Which of 10 crystals that contain selenium has a minimum direct gap of 0.23 eV, within 0.04 eV? The minimum direct gap is calculated with SCAN in VASP 6.6.1, one candidate at a time. The geometries used here were relaxed with rev-vdW-DF2 in an earlier step.

Known mean atomic masses of the candidates:

| candidate | structure | mean atomic mass (u) |
|---|---|---|
| GeSnSe2 | Pmc2_1 | 87.3 |
| Sb2Te2Se | R3m | 115.5 |
| Mo4Te7Se | Pm | 113.0 |
| Zr3Se2S4 | P3m1 | 62.2 |
| GaGe2BiSe5 | P3m1 | 91.0 |
| Mo4Te2SeS5 | Cm | 73.2 |
| GeSnSe2 | P2_1/m | 87.3 |
| Ge3SnTeSe3 | Pm | 87.6 |
| MoSe2 | R3m | 84.6 |
| GeSb2Te2Se2 | R3m | 104.2 |

Within crystals that contain selenium, earlier results indicate that the minimum direct gap is mostly smaller where the mean atomic mass is higher. This guides which candidate comes next.

For Mo4Te7Se, the first candidate, the minimum direct gap comes out as 0.86 eV.

Since the result lies above the target, Sb2Te2Se comes next, with a higher mean atomic mass of 115.5 u. Its value is 0.25 eV.

This crystal fits the target, and no further candidates are needed.